### Finding the pressure at which HfSi2 (fluorite) has the required shortest interatomic distance

This section looks for the pressure at which the shortest interatomic distance of HfSi2 (fluorite) is 2.655 Å, within 0.010 Å. All runs use PBEsol in the unnamed code. Calculations can be carried out only at the following settings: -2, -1, 0, 3, 7, 15, 30, 50, 75 and 100 GPa.

A first run at 0 GPa yields 2.677 Å. At this stage the value is too high. Given that pressure usually brings the atoms closer together, 15 GPa is the setting to try next, and it gives 2.561 Å. Next, a linear estimate through the last two runs gives about 2.8 GPa, so the run is made at 3 GPa, the nearest available. It gives 2.649 Å. The search is complete, since this value is within the tolerance.